We search 12 crystals that contain indium for one with a density of 7.0 g/cm³ to within 0.2 g/cm³, running MACE-MPA-0 calculations in MACE 0.3.16 one candidate at a time.

Below, each candidate is listed with its mean atomic mass, which we already know.

| candidate | structure | mean atomic mass (u) |
|---|---|---|
| InAu4P | F-43m | 155.61 |
| Ti6AlInC2 | P4/mmm | 45.30 |
| In3Te2S | I4/mmm | 105.29 |
| GaInBi2 | P3m1 | 150.63 |
| InFe3Rh4 | Pmmm | 86.75 |
| Al3In2As2P3 | Cm | 55.34 |
| InAg6Sn | P-6m2 | 110.09 |
| ScAl2InN4 | P3m1 | 33.72 |
| In3Te4 | Fd-3m | 122.12 |
| LiMn2InTe4 | I-42m | 92.75 |
| Ca2LiIn | Heusler | 50.48 |
| In4PN3 | P-43m | 66.53 |

Earlier results for crystals that contain indium show that those with a higher mean atomic mass mostly have a higher density. We use this to guide the choice. The first candidate is LiMn2InTe4, with a density of 4.6 g/cm³. Since the result is below the target, we pick a crystal with a higher mean atomic mass, namely In3Te4 (122.12 u). It gives 5.8 g/cm³. A straight line through the last two results puts the target at a mean atomic mass of about 151.49 u. Of the crystals left, GaInBi2 comes nearest, at 150.63 u, and gives 7.0 g/cm³. This crystal is the one we were looking for, and the search stops here.